Calculations with RPBE+D3 in GPAW were run for PbI2 (P6_3mc) to find the number of layers giving a band gap of 2.48 eV, within 0.02 eV. The calculations started from crystal structures that had been relaxed with PBE+D3(BJ). The available settings were 1, 2, 3 and 4 layers, and no runs were made at other values.

The search began with a run at 4 layers and a result of 2.42 eV.

The opening run sat at one end of the range of settings, and its result was too low. That left settings on one side only, and the run at 3 layers that followed gave 2.48 eV.

At 3 layers, the value of 2.48 eV met the target of 2.48 eV. In total, two runs were needed.